This section looks for the biaxial strain in the (111) plane at which ZnS (zinc blende) has a density of 4.078 g/cm³. A deviation of 0.005 g/cm³ is allowed. The calculations use MS2 in GPAW. The calculations can only be done at -1, -0.5, 0, +0.5 and +1 %.

The first calculation is at −1 %. The result is 4.188 g/cm³. So far the result is too high. Since stretching a crystal usually lowers its density, the next setting should be −0.5 %. The run with −0.5 % gives 4.160 g/cm³. Following a straight line through the last two points, the target lies near +0.96 %. The next run is therefore at +1 %. It gives 4.078 g/cm³. The target of 4.078 g/cm³ is met within the tolerance. The search took three runs.